The question here is at which biaxial strain in the (001) plane the in-plane stress of Mg2ZnCdO4 (Pm) reaches −2.5 GPa, within 0.2 GPa, and calculations with PBE in VASP 6.6.1 are used to answer it. Only the settings -1.6, -0.8, +0.8 and +1.6 % are open to calculation, which means that the value in question has to be located within this fixed set.

Starting at −0.8 %, one obtains −1.2 GPa. It is known that more stretching needs more tensile stress. With the current value too high, this fixes the side on which the search must continue, and the run with −1.6 % returned −2.4 GPa. That is close enough to −2.5 GPa, so no further run is needed.